# Which of the crystals of three elements meets a target formation energy?

From a pool of 12 crystals of three elements, one candidate at a time is calculated with PBEsol in GPAW, with the goal of finding a formation energy of -3.83 eV/atom to within 0.10 eV/atom.

The mean atomic mass, already known for every candidate, is listed below.

| candidate | structure | mean atomic mass (u) |
|---|---|---|
| In3Ag2Au | Fmm2 | 126.19 |
| PdPb2O3 | Immm | 94.80 |
| ZrTiN2 | P-6m2 | 41.78 |
| BaCa2F6 | P-3m1 | 36.83 |
| VCrAs2 | Pmc2_1 | 63.20 |
| HfTiO4 | C2/m | 48.39 |
| Zn2CdO3 | R3 | 48.53 |
| TiMnCo2 | Heusler | 55.17 |
| ScBiO3 | R3m | 60.39 |
| AlIn5N6 | P31m | 57.09 |
| SnSiO4 | P-42_1m | 35.13 |
| TaNbB2 | Amm2 | 73.87 |

Among crystals of three elements, previous calculations show that a higher mean atomic mass generally accompanies a higher formation energy. The selection is informed by this correlation.

The search starts with HfTiO4, yielding -3.30 eV/atom.

The result is above the target, so BaCa2F6, with a lower mean atomic mass of 36.83 u, is calculated next and gives -3.86 eV/atom.

This crystal thus satisfies the target, and the search ends after two runs in total.